Selection by mean nearest-neighbour distance from crystals of space group R3

The search covers 13 crystals of space group R3. Mean nearest-neighbour distance is calculated successively with PBE in VASP 6.6.1 until a value within 0.030 Å of 2.604 Å is found. The following table lists the known mean atomic mass of each candidate.

```
candidate   mean atomic mass (u)
AlFeBi2O6                   59.7
Co3NiGe4                    65.8
Ta2AgHO6                    56.7
MnCoSn2O6                   44.7
Ca3SiGe5                    56.8
LaYCr2O6                    42.8
V3GaO6                      31.9
HfFe2PbO6                   59.3
InFeBi2O6                   68.5
GaFeBi2O6                   64.0
MnSnSe3                     82.1
NaLiNbSbS6                  43.7
AlB2N3                      15.1
```

For crystals of space group R3, earlier results indicate that the mean nearest-neighbour distance is mostly larger where the mean atomic mass is higher. Candidates are selected accordingly. The first candidate is AlFeBi2O6. Its mean nearest-neighbour distance is 2.005 Å. Too low. Next candidate with a higher mean atomic mass: MnSnSe3 (82.1 u), result 2.589 Å. This crystal fits the search, which ends after two runs.